Out of 12 crystals of space group R3m, the goal is one with a band gap of 0.7 eV, within 0.1 eV. Candidates are calculated one after another with HSEsol in VASP. Before these calculations, the structures had been relaxed with a different method, PBEsol. The mean atomic mass of each candidate, known in advance, is listed here.

| candidate | mean atomic mass (u) |
|---|---|
| MgCd3SeS3 | 67.09 |
| HgPbTeSe | 153.59 |
| AlBSbAs | 58.62 |
| KIO3 | 42.80 |
| In4SbAs2P | 95.23 |
| Ga2In2As3P | 78.10 |
| InSbTe2S | 104.77 |
| TiSiC2 | 24.99 |
| Al2BiSb | 96.18 |
| Zn2SeS | 60.45 |
| Ga2AsP | 61.34 |
| Si3Sn | 50.74 |

Looking at earlier results for crystals of space group R3m, the ones with a higher mean atomic mass mostly show a smaller band gap, so the mean atomic mass serves as a guide in the choice. The first candidate is KIO3, and its band gap comes out at 2.6 eV. That is too high, so the next candidate should have a higher mean atomic mass: InSbTe2S, with 104.77 u. It gives 0.0 eV. Drawing a straight line through the last two points, the target sits near a mean atomic mass of 88.09 u. The closest remaining crystal is In4SbAs2P, at 95.23 u, which gives 0.0 eV. We are below the target, so I chose MgCd3SeS3, which has a lower mean atomic mass (67.09 u). The calculation gives 2.4 eV. Fitting a straight line to the last two results gives a mean atomic mass of about 87.02 u. The remaining candidate closest to that is Ga2In2As3P (78.10 u), and it comes out at 0.7 eV. So this crystal is the one, found after five runs.